Aim: among 15 crystals of space group Cmmm, find one with a longitudinal speed of sound of 6.95 km/s, within 0.09 km/s. Candidates are calculated one by one with PBEsol in the unnamed plane-wave code.

Earlier calculations give the mean nearest-neighbour distance of each candidate, as listed below.

```
candidate  mean nearest-neighbour distance (Å)
ThWB4                                    2.051
Al3Pt5                                   2.599
NbCo2Mo                                  2.624
SrCo2O3                                  1.961
VSnO4                                    1.941
GeSnO4                                   1.929
Nb2CuRu                                  2.736
Zr3VC4                                   2.228
HfSiSn2O8                                1.916
VWSi4                                    2.564
HfGeO4                                   1.938
TaCo2Mo                                  2.624
NbMo3                                    2.702
Hf2SiGeO8                                1.872
HfSnO4                                   2.074
```

In earlier results for crystals of space group Cmmm, the longitudinal speed of sound was mostly lower where the mean nearest-neighbour distance was larger. This rule, limited to crystals of space group Cmmm, informs the selection. Starting with SrCo2O3, the result is 5.51 km/s. Below the target, so the search moves to a smaller mean nearest-neighbour distance. Hf2SiGeO8, with 1.872 Å, gives 7.26 km/s. A straight line through the two latest results meets the target at a mean nearest-neighbour distance of about 1.888 Å. HfSiSn2O8 (1.916 Å) is the nearest still untried, and it gives 7.14 km/s. Since the value is too high, HfGeO4 is chosen for its larger mean nearest-neighbour distance of 1.938 Å. Its result is 6.89 km/s. That result meets the target of 6.95 km/s, and the search stops after four runs.